**Gap between filled and empty levels across point defects in crystals that contain indium: looking for a match to the target**

Using HSE06 in the unnamed code, the gap between filled and empty levels was calculated for one candidate at a time, to find which of 14 point defects in crystals that contain indium reaches 1.77 eV, within 0.10 eV. For reference, here is the distance to the site's neighbours of every candidate, taken from previous calculations.

```
candidate    crystal structure                      defect  mean distance to neighbours (Å)
NbInO4                    P2/c   P-doped, cell of 24 atoms                           2.4010
InCuO2                    R-3m   S-doped, cell of 28 atoms                           2.0280
AgInTe2                  I-42d  Bi-doped, cell of 32 atoms                           2.9143
In3CuP2Te2               P-4m2  Ge-doped, cell of 32 atoms                           2.5918
Ga5InBAs7                  R3m                      20% Be                           2.3248
In2Ge2O7                  C2/m   B-doped, cell of 33 atoms                           1.4816
ZnIn2SnAs4               I-42m   P-doped, cell of 32 atoms                           2.5290
InGeTe3                      –              16.7% P, sheet                           2.2750
InP                   wurtzite  Re-doped, cell of 36 atoms                           2.3220
GaInCuAgSe4                I-4  Cd-doped, cell of 32 atoms                           2.6566
InBiO3                     R3c  Ti-doped, cell of 40 atoms                           2.1400
InCuSe2                  I-42d  Mg-doped, cell of 32 atoms                           2.5704
CrIn2TeO8                 Cmmm   N-doped, cell of 24 atoms                           1.6509
GaInTe2                 I4/mcm  Mg-doped, cell of 32 atoms                           2.7935
```

For point defects in crystals that contain indium, previous calculations suggest a simple rule: where the distance to the site's neighbours is larger, the gap between filled and empty levels is mostly smaller. The next candidate is picked accordingly.

1. A first calculation for Mg-doped InCuSe2 yields a gap between filled and empty levels of 0.00 eV.
2. The result lies below the target. We therefore moved to a smaller distance to the site's neighbours and tried S-doped InCuO2 (2.0280 Å), which gives 1.75 eV.

That matches the target of 1.77 eV, and the search ends with this crystal.